Using MACE with MACE-MPA-0, runs at several settings were made to find the strain along [0001] under uniaxial stress at which the minimum optical phonon frequency of HfTiB4 (P6/mmm) is 195 cm⁻¹, within 1 cm⁻¹. Only the settings 0, +1.2, +2.4 and +3.6 % were available for the runs.

I started with a run at 0 %, which gives 202 cm⁻¹. Run one used an end setting and came out too high. That leaves settings on one side only. Next is +2.4 %, which gives 188 cm⁻¹.

Drawing a straight line through the last two results, the target would be reached at about +1.2 %. The closest setting available is +1.2 %, and it gives 195 cm⁻¹. That is within the tolerance, so this run concluded the search.